### Finding a wanted formation energy among crystals of space group R3

I used PBEsol in GPAW 26.7.0 to find which of 9 crystals of space group R3 reaches a formation energy of -1.09 eV/atom. The tolerance was 0.10 eV/atom, and each run covered one candidate.

Each candidate's volume per atom is known from earlier calculations, as follows:

| candidate | volume per atom (Å³) |
|---|---|
| AlIn3O6 | 11.552 |
| LaYSc2O6 | 14.261 |
| Sc2TiBiO6 | 12.270 |
| Mg6TeSeS4 | 24.629 |
| RuMo3Ge4 | 14.834 |
| HfFe2PbO6 | 11.789 |
| Zr3Hf3C2N2 | 14.291 |
| ZnCdSi2O6 | 9.787 |
| Si6Ge7Sn | 22.281 |

For crystals of space group R3, earlier results link the two properties. Those with a larger volume per atom mostly have a higher formation energy. I picked candidates on that basis.

The first candidate is RuMo3Ge4. Its formation energy comes out as -0.21 eV/atom.

Too high, so I picked AlIn3O6, whose volume per atom is smaller at 11.552 Å³. Its result is -1.95 eV/atom.

Joining the last two results with a straight line, the target falls at a volume per atom of about 13.174 Å³. Of the remaining crystals, Sc2TiBiO6 is closest, at 12.270 Å³. It gives -2.80 eV/atom.

The rule of thumb doesn't hold for Sc2TiBiO6. Its result moved away from the target, so volume per atom is not the whole story. As the result is too low, the search moves to a larger volume per atom and takes Zr3Hf3C2N2 (14.291 Å³), which comes out at -1.14 eV/atom.

That matches the target of -1.09 eV/atom. The search ends with this crystal, after four runs.